Using VASP with PBE, we search for the share of As replaced by Sb at which the density of states near the Fermi level of FePtAs (P-62m) equals 1.014 states/eV per atom, allowing 0.003 states/eV per atom. Runs can be performed at 0, 33.3, 66.7 and 100 %, but not at any intermediate setting.

Our first run is at 100 % and gives 1.089 states/eV per atom.

The first run used an end setting of the range and gave a value that is too high, so only settings on one side remain. We therefore continue with 33.3 %, which gives 1.007 states/eV per atom.

We narrow the range between 33.3 % and 100 % with a run at 66.7 %, which gives 1.014 states/eV per atom.

This lies within the tolerance, which completes the search.